The maximum gap near the Fermi level of point defects in crystals that contain tin and the search for a wanted value

Among 16 point defects in crystals that contain tin, we look for one whose maximum gap near the Fermi level comes to 0.5 eV within 0.1 eV, calculating the maximum gap near the Fermi level with r2SCAN in VASP for one candidate after another.

Previous calculations have already established the distance to the site's neighbours of the candidates, and these values are listed here.

```
candidate	crystal structure	defect	mean distance to neighbours (Å)
BaSnS2	P2_1/c	La-doped, cell of 32 atoms	2.9989
Mg2Sn3O8	P6_3mc	Li-doped, cell of 26 atoms	2.1892
Si7Sn	P-4m2	7.14% Ga	2.4043
Si7Ge4Sn	Cm	In-doped, cell of 36 atoms	2.5335
Si4GeSn	P3m1	4.17% P	2.4883
Sn2SeS3	Imm2	N-doped, cell of 24 atoms	2.2012
SnSeS	Imma	Bi-doped, cell of 24 atoms	2.7830
Si5SnN8	Pm	Ge-doped, cell of 28 atoms	1.8694
Sn2SeO3	R-3m	As-doped, cell of 24 atoms	2.6307
HfSnO4	Pmn2_1	Ta-doped, cell of 24 atoms	2.0222
Tl2SnAs2S6	P-3	Pb-doped, cell of 33 atoms	2.6569
Hf2GeSnO8	Immm	Ta-doped, cell of 36 atoms	2.0143
SrSnB2O6	R-3	In-doped, cell of 40 atoms	2.1469
NaSnN	P6_3mc	12.5% Sb	2.1539
Cs2SnCl6	Fm-3m	25% Ba	3.5501
MgSnB2O6	R-3	12.5% Si	1.6137
```

Earlier results for point defects in crystals that contain tin show that those with a larger distance to the site's neighbours mostly have a smaller maximum gap near the Fermi level. This guides the choice among the candidates. A first calculation, for N-doped Sn2SeS3, gives 0.9 eV. The value is above the target, and the next candidate is therefore Si7Sn with 7.14% Ga, whose distance to the site's neighbours of 2.4043 Å is larger. Its result is 0.5 eV. The value lies within the tolerance, so this is the crystal the search was meant to find.